Strain normal to the plane of SiGe (zinc blende) as a function of biaxial strain in the (001) plane, and where it meets the target

Using PBEsol in Quantum ESPRESSO, I looked for the biaxial strain in the (001) plane that brings the strain normal to the plane of SiGe (zinc blende) to -0.4 %, to within 0.1 %. Keep in mind that we can run it at -1, -0.5, +0.5 and +1 %, and at no other setting.

The first setting tried was -0.5 %, and it gave 0.4 %. Up to now the value is too high. It is known that a crystal that is stretched in a plane usually gets thinner across it. Following that, the search moves on to +0.5 %, where the result is -0.4 %. This result is close enough to -0.4 %, so no further runs are needed. The search took two runs in total.